### The band gap of Li8HfO6 (R-3) as a function of the share of Li replaced by Na

For Li8HfO6 (R-3), the aim is a band gap of 3.8 eV, within 0.3 eV, and the quantity to be varied is the share of Li replaced by Na. The calculations were carried out at the PBEsol level in Quantum ESPRESSO 7.5. Calculations are, however, available only at 0, 12.5, 62.5, 75 and 100 %, so the answer must be drawn from these settings alone.

A first calculation at 0 % produces 5.5 eV. At the extreme setting tried first, the value came out too high. This leaves only the settings on one side of it, and of these 12.5 % is the next to be tried, yielding 4.8 eV. Continuing in the same direction to 75 %, one obtains 2.9 eV. Drawing a straight line through the two most recent results, one expects the target at roughly 45 %. At 62.5 %, the nearest available setting, the value is 3.1 eV. Although the target of 3.8 eV is bracketed by the results for 12.5 % and 62.5 %, two neighbouring settings, it is not matched within the tolerance by either. The best available is 62.5 %, at 3.1 eV. A linear estimate places the target at about 42 %.